## Selecting from crystals that contain aluminium by band gap

The question is which of 10 crystals that contain aluminium has a band gap of 1.18 eV within 0.10 eV. To answer it, we calculate the band gap with LDA in Quantum ESPRESSO 7.5, taking the candidates one by one. All crystal structures had first been relaxed with PBEsol, and the calculations were then carried out on those structures.

For each candidate the mean atomic mass is already known, as the following table shows.

```
candidate         mean atomic mass (u)
AlGaSbAs (R3m)                      73
YAlIn2N4 (P3m1)                     50
AlGaPN (P3m1)                       35
GaAlN2 (P3m1)                       31
Al4As3P (P-43m)                     45
Al3Pt (R-3m)                        69
ScAl5N6 (C2/m)                      22
AlGaCo2 (P4/mmm)                    54
AlNi3C (Pm-3m)                      43
ScAlN2 (R3m)                        25
```

Our choice is guided by earlier results for crystals that contain aluminium, in which a higher mean atomic mass mostly went along with a smaller band gap. Beginning with ScAl5N6, we find a band gap of 2.54 eV. This is too high, so a crystal with a higher mean atomic mass is chosen next: Al4As3P, with a mean atomic mass of 45 u. It gives 1.23 eV. This crystal thus meets the target of 1.18 eV within the tolerance, and the search is complete after two runs.